**Search among crystals with the half-Heusler structure for a crystal with a given transverse speed of sound**

Among 12 crystals with the half-Heusler structure, a crystal with a transverse speed of sound of 2.34 km/s, within 0.04 km/s, was sought. Candidates were calculated one after another using PET-OMAD-S in UPET 0.3.1.

For each candidate, mean nearest-neighbour distance was available from earlier calculations and is shown here.

| candidate | mean nearest-neighbour distance (Å) |
|---|---|
| HfIrSb | 2.716 |
| MgNiAs | 2.480 |
| HfNiSn | 2.617 |
| YPtSb | 2.829 |
| LiCdP | 2.615 |
| InTlPt | 2.799 |
| TiAlAu | 2.618 |
| LiMgSn | 2.755 |
| CaAuSb | 2.903 |
| ZrIrSb | 2.726 |
| TiIrSb | 2.650 |
| LiInGe | 2.724 |

Candidates were picked using a trend seen in earlier results for crystals with the half-Heusler structure, where those with a larger mean nearest-neighbour distance mostly showed a lower transverse speed of sound.

The first candidate was TiAlAu, with a transverse speed of sound of 2.82 km/s.

Since the last result exceeded the target, ZrIrSb was tried next, as its mean nearest-neighbour distance of 2.726 Å was larger. It gave 2.35 km/s.

Its result lay close enough to the target of 2.34 km/s, so this was the crystal that was looked for.